At which strain along [1-100] under uniaxial stress does the band gap of Ca3AsPO8 (R3m) reach 4.098 eV, within 0.007 eV? We answer this with LDA calculations in VASP 6.6.1. The crystal structures were relaxed beforehand with another method, PBEsol. Only the settings -2.4, -1.2, 0, +1.2 and +2.4 % are available for runs.

A first run at 0 % gives 4.218 eV. Too high. To learn which way to move, we run a second time at +1.2 % and get 4.153 eV. A linear estimate from the last two runs points to about +2.2 %, so we run at +2.4 %, the closest setting, and get 4.097 eV. That is close enough to the target of 4.098 eV, and we are done after three runs.